Sought: which of 10 point defects in crystals that contain nitrogen has a change in volume per atom of 5.11 %, within 0.20 %. The change in volume per atom is calculated with PBEsol in the unnamed plane-wave code, one candidate at a time.

Earlier calculations give the following values of distance to the site's neighbours for the candidates.

| candidate | crystal structure | defect | mean distance to neighbours (Å) |
|---|---|---|---|
| MgCN2 | P6_3/mmc | 5.56% B | 1.33 |
| Si2Ge3SnN8 | R3m | Al-doped, cell of 28 atoms | 2.01 |
| Sc5GaN6 | C2/m | Sn-doped, cell of 24 atoms | 2.22 |
| PtN2 | Pa-3 | Sb-doped, cell of 48 atoms | 2.15 |
| Ca2NCl | R-3m | Si-doped, cell of 28 atoms | 2.74 |
| WMo3N4 | Cm | V-doped, cell of 32 atoms | 2.12 |
| TaMoN | P4/nmm | 12.5% As | 2.42 |
| Zr8C3N5 | Cm | B-doped, cell of 48 atoms | 2.33 |
| AlGa2In3N6 | Cm | Cd-doped, cell of 36 atoms | 2.17 |
| Li4HN | I4_1/a | C-doped, cell of 60 atoms | 2.13 |

Previous results for point defects in crystals that contain nitrogen indicate that a larger distance to the site's neighbours mostly comes with a larger change in volume per atom. Candidates were chosen with this in mind.

1. Al-doped Si2Ge3SnN8 is calculated first. Its change in volume per atom comes out as 1.13 %.
2. Since the last value falls short of the target, a candidate with a larger distance to the site's neighbours is chosen. Si-doped Ca2NCl (2.74 Å) gives 5.72 %.
3. Above target, so the next candidate has a smaller distance to the site's neighbours: TaMoN with 12.5% As at 2.42 Å, giving 5.20 %.

The crystal sought has been found.